Locating the biaxial strain in the (11-20) plane that yields a desired density for ZnSiN2 (R3m)

This section locates the biaxial strain in the (11-20) plane at which the calculated density of ZnSiN2 (R3m) equals 4.819 g/cm³, within 0.020 g/cm³. All runs use PBEsol in VASP. The accessible settings are restricted to 0, +1.5, +3 and +4.5 %.

At +3 %, the initial calculation yields 4.620 g/cm³.

The value obtained so far is too low. It is known that stretching a crystal usually lowers its density, so the search moves to +1.5 % and obtains 4.722 g/cm³.

Linear estimation from the two latest runs gives about +0.1 %. The nearest available setting is 0 %, which returns 4.822 g/cm³.

The search is complete after three runs, since this value matches the target within the tolerance.